### Among crystals of space group P3m1, a crystal with the wanted band gap

The question for this entry: which of 13 crystals of space group P3m1 has a band gap of 0.6 eV, within 0.1 eV? We calculate the band gap with SCAN in GPAW, one candidate at a time. Before these calculations, all structures had been relaxed with r2SCAN.

We have the mean atomic mass for all candidates in hand. Here it is.

\begin{tabular}{lr}
\hline
candidate & mean atomic mass (u) \\
\hline
ZnCdTe2 & 108 \\
CdPbSeS & 108 \\
GaInN2 & 53 \\
InBSbN & 65 \\
TiSi2C3 & 23 \\
YAlO3 & 33 \\
HgCdSe2 & 118 \\
Mg3HgS4 & 50 \\
Si3Ge & 39 \\
InAuPd2Sn & 129 \\
Al2GaAsP2 & 43 \\
Si5Sn & 43 \\
Si3CO8 & 19 \\
\hline
\end{tabular}

A useful guide for crystals of space group P3m1: in earlier results, a higher mean atomic mass mostly came with a smaller band gap. We choose candidates with this in mind.

The first candidate is Al2GaAsP2. Its band gap comes out as 1.8 eV. To bring the value down we choose a higher mean atomic mass: InBSbN has 65 u and gives 0.0 eV. Drawing a straight line through the last two points, we expect the target near a mean atomic mass of 58 u. So we take GaInN2 (53 u) and get 0.6 eV. This is close enough to the target of 0.6 eV, and the search ends with this crystal after three runs.